Finding the pressure that gives ZnCd3S4 (P-43m) a wanted mean nearest-neighbour distance

At which pressure does the mean nearest-neighbour distance of ZnCd3S4 (P-43m) reach 2.3268 Å, within 0.0030 Å? We answer this with LDA calculations in VASP 6.6.1. Keep in mind that runs can be done at 0, 1.5, 3, 4.5 and 6 GPa and nowhere in between.

Start with 0 GPa: the result is 2.3829 Å. The value is too high. Since pressure usually brings the atoms closer together, the next setting to try is 1.5 GPa, which gives 2.3667 Å.

A straight line through the last two runs reaches the target at about 5.2 GPa. The nearest available setting is 4.5 GPa, which gives 2.3383 Å. From the last two runs, a linear estimate puts the target at about 5.7 GPa. At 6 GPa, the nearest available setting, the result is 2.3260 Å. That is close enough to the target of 2.3268 Å, and we are done after four runs.